The goal is the thickness of a film with (10-10) faces that brings the mean nearest-neighbour distance of ZrN (NiAs type) to 2.2440 Å, within 0.0030 Å. We calculate with PET-MAD-S 1.6 in UPET. Runs exist only at the following settings: 5.5, 8.3, 11.1 and 13.8 Å.

At 8.3 Å, the first calculation yields 2.2285 Å. That is too low, and one run does not show which way to go, so a second run follows at 13.8 Å. It gives 2.2539 Å. The target lies between the results at 8.3 Å and 13.8 Å, so the next run goes to 11.1 Å, between them. It gives 2.2431 Å. With this result inside the tolerance, the search is complete.